Calculations with LDA in the unnamed plane-wave code are used to find the isotropic strain that brings the shortest interatomic distance of BP (zinc blende) to 1.910 Å, within 0.008 Å. Calculations can be done at -2.5, -0.5, 0, +0.5 and +1.5 % and at no other setting.

The first run, at 0 %, gives 1.944 Å. It is known that stretching the lattice lengthens the bonds. With the current value too high, the search continues at -0.5 %, which yields 1.935 Å.

The last two runs, joined by a straight line, point to about -1.89 %. At -2.5 %, the nearest setting available, the result is 1.896 Å. Both -2.5 % and -0.5 % miss 1.910 Å, although the target lies between their results and no setting exists between them. The best available choice is -2.5 %, which gives 1.896 Å. A linear estimate puts the crossing near -1.78 %.